## Search among crystals that contain phosphorus for a target minimum direct gap

Which of 9 crystals that contain phosphorus has a minimum direct gap of 1.8 eV, within 0.1 eV? The minimum direct gap is calculated with r2SCAN0 in VASP, one candidate at a time. The crystal structures were relaxed beforehand with PBE. The mean atomic mass of every candidate is already known and is listed below.

| candidate | mean atomic mass (u) |
|---|---|
| AlP (wurtzite) | 29.0 |
| In4AsP3 (Amm2) | 78.4 |
| Al2GaP2N (P3m1) | 33.3 |
| RuP2 (Pnnm) | 54.3 |
| BP (wurtzite) | 20.9 |
| In3SbP2 (Imm2) | 88.0 |
| GaInP2 (P3m1) | 61.6 |
| Ga4SbAsP2 (Pmm2) | 67.2 |
| Ga2PN (P-4m2) | 46.1 |

The choice of the next candidate follows a trend from earlier results for crystals that contain phosphorus: where the mean atomic mass is higher, the minimum direct gap is mostly smaller.

The search starts with Ga2PN, which gives 2.2 eV. This is too high, so the next candidate has a higher mean atomic mass: RuP2, with 54.3 u. It gives 2.7 eV. The result for RuP2 runs against the expected trend. The mean atomic mass does not fully determine the outcome. Further candidates follow. Since the value is above the target, the search moves to a higher mean atomic mass. Ga4SbAsP2, at 67.2 u, yields 2.0 eV. Linear estimate from the last two results: a mean atomic mass of about 70.9 u. The closest remaining candidate is In4AsP3, at 78.4 u. Result: 1.8 eV. With this result inside the tolerance, the crystal is identified and the search is complete after four runs.